## Search over strain along [1-100] under uniaxial stress for a target uniaxial stress of Ti (P6/mmm)

The question addressed is at which strain along [1-100] under uniaxial stress the uniaxial stress of Ti (P6/mmm) reaches -2.1 GPa, within 0.4 GPa. This is answered by SG4 calculations in VASP 6.6.1. Only the settings -2.4, -1.2, +1.2 and +2.4 % are available for the runs.

A first run was made at +1.2 %, giving 2.0 GPa. It is known that more stretching needs more tensile stress. As the current value is too high, -1.2 % is chosen for the next run, and a value of -2.0 GPa is obtained. The result lies within the tolerance of the target, and no further runs are made. In total, two runs were required.